## Finding the pressure that gives Ti2SiPb3O9 (P4/mmm) the right band gap

At what pressure does Ti2SiPb3O9 (P4/mmm) arrive at a band gap of 1.10 eV, give or take 0.01 eV? The search below answers this with PBEsol calculations in VASP. Runs are available at 0, 2.5, 5, 7.5 and 10 GPa and at no other settings.

To begin with, a run at 10 GPa gives 1.06 eV.

The search began at the edge of the range, where the result turned out too low. That narrowed the options to settings on one side only, and the following run, with 5 GPa, gives 1.10 eV. The result sits close enough to the target to count as a hit, and the search finishes after two runs.